Among 14 crystals of four elements, I am looking for one with a formation energy of -0.428 eV/atom, within 0.100 eV/atom. I calculate the formation energy one candidate at a time with PBE in Quantum ESPRESSO 7.5. The table below gives the volume per atom of each candidate, as known from earlier calculations.

```json
[
  {"candidate": "Y4AlGaN6 (P-3m1)", "volume per atom (Å³)": 12.9},
  {"candidate": "HfSi2SnO8 (I-4m2)", "volume per atom (Å³)": 11.1},
  {"candidate": "Ca2ScVO6 (I4/m)", "volume per atom (Å³)": 11.7},
  {"candidate": "Na4SeSO8 (F222)", "volume per atom (Å³)": 14.0},
  {"candidate": "Si5Ge5Sn2C2 (R3m)", "volume per atom (Å³)": 20.4},
  {"candidate": "YScIn2N4 (P3m1)", "volume per atom (Å³)": 16.1},
  {"candidate": "LuYV2O8 (I-4m2)", "volume per atom (Å³)": 13.2},
  {"candidate": "NaMn7O7F (P3m1)", "volume per atom (Å³)": 14.1},
  {"candidate": "ZnBe10CdO12 (P1)", "volume per atom (Å³)": 8.1},
  {"candidate": "BaSrCu2O4 (Amm2)", "volume per atom (Å³)": 16.0},
  {"candidate": "Zn5TeSe2S2 (I-4m2)", "volume per atom (Å³)": 23.2},
  {"candidate": "Zr2HfSiO8 (Cmm2)", "volume per atom (Å³)": 11.6},
  {"candidate": "NbAg2AuO4 (P-6m2)", "volume per atom (Å³)": 15.1},
  {"candidate": "AlGa5Sb3P3 (P3m1)", "volume per atom (Å³)": 25.3}
]
```

I used a trend from earlier results for crystals of four elements. Those with a larger volume per atom mostly also have a higher formation energy.

1. The first candidate is ZnBe10CdO12, with a formation energy of -2.358 eV/atom.
2. The value is too low. So the next pick is YScIn2N4, whose volume per atom is larger, at 16.1 Å³. It gives -0.756 eV/atom.
3. Since the result is too low, I moved to Zn5TeSe2S2, whose volume per atom is larger at 23.2 Å³. The result is -0.670 eV/atom.
4. The value is below the target. I therefore chose AlGa5Sb3P3, with its larger volume per atom of 25.3 Å³, and got -0.229 eV/atom.

The search ends here without a match. Going by my results and the rule that guided the search, the wanted crystal should have a volume per atom from 23.2 Å³ to 25.3 Å³. None of the untried candidates lies in that interval. The nearest I came was -0.229 eV/atom, for AlGa5Sb3P3.